An electron affinity of 0.74 eV, within 0.10 eV, was sought among 14 films with (110) faces by calculating one candidate at a time with r2SCAN+rVV10 in VASP 6.6.1. Before the present calculations, all structures had been relaxed using PBEsol. Earlier calculations have provided the band gap for each candidate. These values are given below.

```json
[
  {"candidate": "ZnSnSb2(110)", "crystal structure": "I-42d", "film": "4.4 Å", "band gap (eV)": 0.63},
  {"candidate": "AlSb(110)", "crystal structure": "zinc blende", "film": "4.4 Å", "band gap (eV)": 1.61},
  {"candidate": "InAs(110)", "crystal structure": "–", "film": "9 Å, As at the surface", "band gap (eV)": 1.16},
  {"candidate": "PbS(110)", "crystal structure": "rock salt", "film": "12.5 Å", "band gap (eV)": 1.31},
  {"candidate": "Be3Te2Se(110)", "crystal structure": "–", "film": "12 Å, Se at the surface", "band gap (eV)": 2.02},
  {"candidate": "CsCl(110)", "crystal structure": "rock salt", "film": "4.9 Å", "band gap (eV)": 5.21},
  {"candidate": "In5Sb2P3(110)", "crystal structure": "–", "film": "10 Å, Sb at the surface", "band gap (eV)": 0.46},
  {"candidate": "GaAs(110)", "crystal structure": "–", "film": "10 Å, As at the surface", "band gap (eV)": 1.01},
  {"candidate": "PbTe(110)", "crystal structure": "rock salt", "film": "4.6 Å", "band gap (eV)": 1.29},
  {"candidate": "HfSiO4(110)", "crystal structure": "I4_1/amd", "film": "11.6 Å", "band gap (eV)": 5.12},
  {"candidate": "SnPbTe2(110)", "crystal structure": "–", "film": "10 Å, Sn at the surface", "band gap (eV)": 0.29},
  {"candidate": "ReMoTe2S2(110)", "crystal structure": "Imm2", "film": "10.0 Å", "band gap (eV)": 0.20},
  {"candidate": "RbH(110)", "crystal structure": "rock salt", "film": "6.3 Å", "band gap (eV)": 2.49},
  {"candidate": "InSb(110)", "crystal structure": "zinc blende", "film": "11.5 Å", "band gap (eV)": 0.79}
]
```

In the search, use was made of the tendency, seen in earlier results for films with (110) faces, of a larger band gap to go mostly with a smaller electron affinity.

A value of 3.17 eV was obtained for the first candidate, HfSiO4(110). A crystal with a larger band gap was needed after this high value, and CsCl(110), at 5.21 eV, was calculated, giving 0.75 eV. With this, the sought crystal was found after two runs in total.